Using Elk 10.4.9 at the LDA level, I search for the strain along [0001] under uniaxial stress that brings the band gap of MoSeS (P-3m1) to 0.742 eV, with a tolerance of 0.010 eV. For the crystal structures, I relied on a prior relaxation performed with PBE+D3(BJ). I could only run calculations at 0, +1.5, +3 and +4.5 %, so the answer is restricted to these settings.

At 0 %, the first calculation yields 0.489 eV. I began at an extreme of the setting range and obtained a value below the target. That left settings on one side only, and I continued with +3 %, which yielded 0.656 eV.

Following a straight line through the last two runs, the target should lie near +4.5 %. The nearest available setting, +4.5 %, gives 0.736 eV. This matches the target of 0.742 eV within the tolerance, so I stopped the search after three runs.